The question is which of 14 crystals of three elements has a volume per atom of 27.08 Å³, within 0.80 Å³. The volume per atom is calculated for one candidate at a time with PBE in the unnamed code. The mean atomic mass is already known for each candidate and is listed in the following table.

```
candidate  structure  mean atomic mass (u)
SmSbTe        P4/nmm                   133
Pt8PI            P-4                   172
LiTi2S4       spinel                    33
TiW5N6         P-31m                    88
Sn2Se3S         R-3m                    84
HfTi3O8       I4/mmm                    38
VNCl            Cmmm                    33
InPS4            I-4                    46
TiNb2N3         C2/c                    46
Ga2TeS2       I4_1md                    66
TaBC2            R3m                    54
Si3SnO8         Pmm2                    28
HgCdTe2        P-4m2                   142
Si2Ge3Sn       I-4m2                    65
```

Among crystals of three elements, earlier results indicate that a higher mean atomic mass mostly goes with a larger volume per atom. The search uses this as a guide.

The first candidate is VNCl, with a calculated volume per atom of 13.84 Å³.

This is below the target, so a crystal with a higher mean atomic mass is taken next. The choice is Sn2Se3S, whose mean atomic mass is 84 u, and it gives 27.24 Å³.

This satisfies the tolerance, so the crystal is the one sought. The search required two runs in total.